We have 11 crystals of space group R3m and want the one with a maximum zone-centre phonon frequency without LO shift of 199.6 cm⁻¹, allowing 20.0 cm⁻¹. The maximum zone-centre phonon frequency without LO shift is calculated with SevenNet-0 in SevenNet 0.13.0 for one candidate at a time. For each candidate, the mean nearest-neighbour distance is known from earlier calculations, as shown in the table.

```
candidate,mean nearest-neighbour distance (Å)
LiMg2Co3O8,1.918
MgZr2PbO6,2.068
MnZnS2,2.371
Ti4CrFe2Cu,2.541
ScGaHgO4,2.039
In2SbP,2.653
SrEuNF,2.560
Zn4GeO5,2.009
Si3SnO8,1.638
InAuTeSe,2.669
Mg3AlInO6,1.997
```

Among crystals of space group R3m, earlier results show the maximum zone-centre phonon frequency without LO shift mostly falling as the mean nearest-neighbour distance rises: a larger mean nearest-neighbour distance usually means a lower maximum zone-centre phonon frequency without LO shift. This guides the search.

1. For SrEuNF, our first candidate, the calculation gives 369.6 cm⁻¹.
2. The value is too high, so we choose InAuTeSe, which has a larger mean nearest-neighbour distance of 2.669 Å. The calculation gives 185.7 cm⁻¹.

This lies within the tolerance of the target, so we have found our crystal.